At which biaxial strain in the (0001) plane does the strain normal to the plane of Cs2Tl2I3Cl3 (R3m) come to 0.87 %, within 0.10 %? We determine this with PBEsol in GPAW. The available settings are -1, -0.5, +0.5 and +1 %, and no others.

We start at −1 % and obtain 1.29 %.

The value so far is too high. Since a crystal that is stretched in a plane usually gets thinner across it, the next run moves to −0.5 %, which gives 0.62 %. Neither −1 % nor −0.5 % gives a result within the tolerance, although the target of 0.87 % lies between them and no setting exists in between. The nearest result belongs to −0.5 %, with 0.62 %, and a straight line through both results meets the target at approximately −0.69 %.